This brief searches 13 crystals of space group Amm2 for one whose mean nearest-neighbour distance is 1.8579 Å, to within 0.0500 Å. Each candidate is calculated in turn with rev-vdW-DF2, using VASP 6.6.1.

Each candidate is listed here with its mean atomic mass, which needs no new calculation.

| candidate | mean atomic mass (u) |
|---|---|
| Zn2SeS | 60 |
| InB2N3 | 30 |
| Pb2SeS | 131 |
| CoCuO4 | 31 |
| GaB5P2N4 | 20 |
| Al2B4P3N3 | 19 |
| Al2B4PN5 | 17 |
| SnPbSbH | 112 |
| InB5P2N4 | 24 |
| AlB5P2N4 | 17 |
| Ti4TeSe3C2 | 58 |
| AlB5As6 | 44 |
| CdNiO4 | 39 |

Earlier results for crystals of space group Amm2 show that those with a higher mean atomic mass mostly have a larger mean nearest-neighbour distance. This guides the choice of candidates.

The first candidate is CdNiO4, and its mean nearest-neighbour distance comes out as 1.9604 Å. Since the value is too high, we turn to CoCuO4, with a lower mean atomic mass of 31 u. The result is 1.8889 Å. That matches the target of 1.8579 Å, so this is the crystal that was sought.